Search over 11 crystals that contain germanium for a Fermi velocity of 5.436 ×10⁵ m/s, within 0.100 ×10⁵ m/s. Method: PBE+D3(BJ). Program: VASP. One candidate per run. Known volume per atom, taken from earlier calculations, per candidate:

| candidate | structure | volume per atom (Å³) |
|---|---|---|
| Li2AuGe | F-43m | 14.3 |
| SrGeAs2 | P3m1 | 31.2 |
| WGe2 | I4/mmm | 15.0 |
| CaGe2 | I4/mmm | 23.5 |
| VGaGe2 | R3m | 16.3 |
| GeSnSbP | R3m | 29.7 |
| BaGeAs2 | P3m1 | 33.1 |
| GeSe2 | CdI2 type | 22.2 |
| CdGeP2 | R3m | 22.9 |
| Si2GeC | P3m1 | 15.1 |
| GePb2C | P3m1 | 25.4 |

For crystals that contain germanium, earlier results indicate that the Fermi velocity is mostly lower where the volume per atom is larger. The search uses this to decide which candidate to try. The first candidate is CdGeP2. Its Fermi velocity is 3.502 ×10⁵ m/s. Too low. Next is a crystal with a smaller volume per atom, VGaGe2 at 16.3 Å³. Result: 4.367 ×10⁵ m/s. This is too low. The next candidate is Li2AuGe, whose volume per atom is smaller, at 14.3 Å³. It gives 9.947 ×10⁵ m/s. Linear estimate: a volume per atom of about 15.9 Å³. Nearest remaining candidate: Si2GeC, with 15.1 Å³. Result: 5.434 ×10⁵ m/s. This is the crystal searched for. The search ends.